Y2Te2O (P-6m2): finding the strain along [0001] under uniaxial stress that gives the wanted uniaxial stress

I wanted the strain along [0001] under uniaxial stress at which Y2Te2O (P-6m2) has a uniaxial stress of 2.256 GPa, to within 0.300 GPa. To find it, I ran PBE in CP2K 2026.2. Runs are possible at -2, -1, +1 and +2 % and at no other settings.

First run: -1 %, result -1.651 GPa. The result so far is too low. Since more stretching needs more tensile stress, I moved to +2 %, which gives 2.946 GPa. The target lies between the results at -1 % and +2 %, so I tried +1 %, in between. It gives 1.532 GPa. Result of the search: no setting fits. 2.256 GPa falls between the results for the neighbouring settings +1 % and +2 %, outside the tolerance of both. Closest is +2 % (2.946 GPa). A straight line through the two results crosses the target at about +1.5 %.